### Finding the share of In replaced by Al that gives In6WO12 (R-3) a desired lattice parameter c

At which share of In replaced by Al does the lattice parameter c of In6WO12 (R-3) come to 8.098 Å, within 0.050 Å? We settle this by calculations with MACE-MPA-0 in MACE 0.3.16. Calculations are available only at the following settings: 0, 16.7, 50, 83.3 and 100 %.

We begin at 50 % and obtain 8.513 Å. The value is too high, and the direction to move is not yet known, so a second run follows at 0 %. It yields 9.064 Å. Drawing a straight line through the two most recent results, the target lies at roughly 88 %. At the nearest setting, 83.3 %, the result is 8.277 Å. Continuing in the same direction to 100 % gives 8.121 Å, as the previous step had not gone far enough. Since this agrees with 8.098 Å within the tolerance, the search is complete after four runs.

The table below lists every run described above, in the order in which it was carried out.

\begin{tabular}{lr}
\hline
share replaced (\%) & c (Å) \\
\hline
50 & 8.513 \\
0 & 9.064 \\
83.3 & 8.277 \\
100 & 8.121 \\
\hline
\end{tabular}